Let me now determine at which biaxial strain in the (10-10) plane the density of states near the Fermi level of Cr2AlC (P6_3/mmc) equals 0.794 states/eV per atom to within 0.005 states/eV per atom. I calculate it with PBEsol, running Quantum ESPRESSO. The runs I have available cover -2, -1, 0, +1 and +2 % and nothing in between.

To start, I take +1 % and get 0.833 states/eV per atom. The result lies above the target, and a second run is needed to find the direction. At +2 % it comes out at 0.863 states/eV per atom. From a straight line through the two latest points I estimate about −0.3 %. So I run at 0 %, the nearest setting available, and find 0.805 states/eV per atom. That moved in the right direction, though not far enough. The next run is at −2 %, further on, and gives 0.757 states/eV per atom. The target lies between the results at −2 % and 0 %, so I try −1 %, which lies between the two. It gives 0.779 states/eV per atom. Between −1 % and 0 % there is no further setting to try, and the target 0.794 states/eV per atom lies between their results. Neither result is within the tolerance. I take 0 % as the closest, giving 0.805 states/eV per atom, and estimate by a straight line that −0.4 % would hit the target.